### The strain along [100] under uniaxial stress that gives NiPtGe2 (Pmc2_1) a chosen transverse strain

For NiPtGe2 (Pmc2_1), the transverse strain depends on strain along [100] under uniaxial stress. The aim is a value of 0.401 %, within 0.040 %. The calculations are done with PET-OMat-S in UPET. The settings at which a calculation may be performed are restricted to -1, -0.5, +0.5 and +1 %.

Start at +0.5 %. The result is −0.180 %. So far the result was too low. It is known that a crystal that is stretched in one direction usually shrinks across it. That pointed to −1 % as the next setting. The run gave 0.414 %.

The target is met within the tolerance. That ends the search after two runs. The runs can be interpolated. They place the exact value of 0.401 % near −0.967 %.